### Screening crystals of space group P-3 that contain nickel by volume per atom

We look for the crystal among 8 crystals of space group P-3 that contain nickel whose volume per atom is 21.90 Å³, within 0.30 Å³, and calculate the volume per atom of one candidate at a time with PBE+U in VASP 6.6.1. The following table gives the known mean atomic mass of all candidates.

```json
[
  {"candidate": "CsNiMo2O8", "mean atomic mass (u)": 43},
  {"candidate": "Gd2Tb2Ni3", "mean atomic mass (u)": 115},
  {"candidate": "BaNi2Ge2O8", "mean atomic mass (u)": 41},
  {"candidate": "Na14Ni2O9", "mean atomic mass (u)": 23},
  {"candidate": "RbNiRe2O8", "mean atomic mass (u)": 54},
  {"candidate": "Na8Ni2Ag6O9", "mean atomic mass (u)": 44},
  {"candidate": "CaNi2P2O8", "mean atomic mass (u)": 27},
  {"candidate": "Eu2TiNi3", "mean atomic mass (u)": 88}
]
```

The choice follows a trend from earlier results for crystals of space group P-3 that contain nickel: those with a higher mean atomic mass mostly have a larger volume per atom.

A calculation for Na8Ni2Ag6O9, the first candidate, yields 14.54 Å³. The value lies below the target, and Eu2TiNi3, with a higher mean atomic mass of 88 u, comes next. The calculation yields 20.65 Å³. To raise the result, the next candidate is Gd2Tb2Ni3, whose mean atomic mass of 115 u is higher. It gives 22.03 Å³. The search therefore ends with this crystal, after three runs.